**Finding the biaxial strain in the (001) plane at which NbMo3Se8 (Pmm2) reaches a given volume per atom**

In this exercise, the biaxial strain in the (001) plane is varied until the volume per atom of NbMo3Se8 (Pmm2) equals 20.5 Å³ within 0.1 Å³. The values are calculated with r2SCAN+D3(BJ) using VASP. Calculations are available only at the following settings: -2.25, -1.5, -0.75 and 0 %.

Starting at 0 %, we obtain 20.8 Å³.

Because stretching a crystal usually gives it more volume, a result that is too high tells us on which side of the current setting to look. The next run uses -0.75 % and yields 20.5 Å³. This lies within the tolerance of the target, and the search ends here after two runs.